Locating a crystal of specified formation energy among crystals of space group C2/m

The task is to find, among 8 crystals of space group C2/m, one with a formation energy of -3.11 eV/atom to within 0.10 eV/atom. Candidates are calculated one by one with PBEsol in VASP. Earlier calculations give the volume per atom of every candidate, as set out in the following table.

```
candidate  volume per atom (Å³)
Ba2LaVO6                 14.948
Na6CdSn2                 28.410
SnPb2TeS2                27.559
Sn5TeSe4                 27.242
AlPb                     23.948
La2MnAlO6                11.310
SiGe2                    21.742
Ta2Nb3P5                 15.947
```

In earlier results for crystals of space group C2/m, those with a larger volume per atom have mostly shown a higher formation energy. The search makes use of this. The search begins with Ba2LaVO6, which gives -2.93 eV/atom. The value lies above the target, so La2MnAlO6, whose volume per atom of 11.310 Å³ is smaller, is calculated next, giving -3.05 eV/atom. With the target of -3.11 eV/atom met within the tolerance, the search ends here, after two runs, with this crystal.